This search uses r2SCAN in VASP to calculate the minimum direct gap of 8 crystals of space group Pm, one at a time, until one comes to 0.366 eV within 0.080 eV. For every candidate, earlier calculations provide the mean nearest-neighbour distance, listed below.

```
candidate   mean nearest-neighbour distance (Å)
HfSiGe2O8                                  1.87
Al3Ga5C6                                   1.99
AlGaIn2N4                                  1.96
Al6As4PN                                   2.25
ZnCd2HgS4                                  2.44
ZnCd2HgTe4                                 2.75
ZrHf2SiO8                                  1.95
ZnCd2HgSe4                                 2.56
```

Earlier results for crystals of space group Pm show that those with a larger mean nearest-neighbour distance mostly have a smaller minimum direct gap, which helps guide the choice. Candidate one is Al3Ga5C6, and it gives 1.357 eV. The result is above the target. Moving to a larger mean nearest-neighbour distance, we try Al6As4PN (2.25 Å), which gives 0.336 eV. That is a match, which ends the search after two runs.